Calculations with LDA, performed in VASP, are used to locate the share of Ga replaced by In at which AlGa3Sb4 (Amm2) has a density of 5.440 g/cm³, within 0.008 g/cm³. Within this study, a crystal can be computed at 0, 33.3, 50, 83.3 and 100 % only.

Starting at 0 % gives a value of 5.353 g/cm³. The search began at the very edge of the available settings, and that first result fell short. The next step was therefore 33.3 %, and it produced 5.413 g/cm³. Drawing a straight line through the last two points places the target near 48 %. The run is made at 50 %, the nearest possible setting, and returns 5.435 g/cm³. The result falls within the tolerance, which concludes the search.